The task: find the share of Zn replaced by Cd that gives ZnS (zinc blende) a linear thermal expansion coefficient at 300 K of 6.06 ×10⁻⁶/K, within 0.09 ×10⁻⁶/K. We use PBEsol in Quantum ESPRESSO 7.5. The available runs use 0, 25, 50 and 75 %, and nothing lies in between.

The first run, at 75 %, gives 4.67 ×10⁻⁶/K. The search starts at the end of the available range, but the value there is too low. As a result, every remaining candidate lies on one side, and 50 % comes next. It yields 5.40 ×10⁻⁶/K.

A straight line through the last two runs reaches the target at about 27 %. The nearest available setting is 25 %, and it gives 6.05 ×10⁻⁶/K. The search ends here, since the result matches 6.06 ×10⁻⁶/K within the tolerance.

The table below lists every run described above, in the order in which we make them.

```json
[
  {"share replaced (%)": 75, "linear thermal expansion at 300 K (×10⁻⁶/K)": 4.67},
  {"share replaced (%)": 50, "linear thermal expansion at 300 K (×10⁻⁶/K)": 5.40},
  {"share replaced (%)": 25, "linear thermal expansion at 300 K (×10⁻⁶/K)": 6.05}
]
```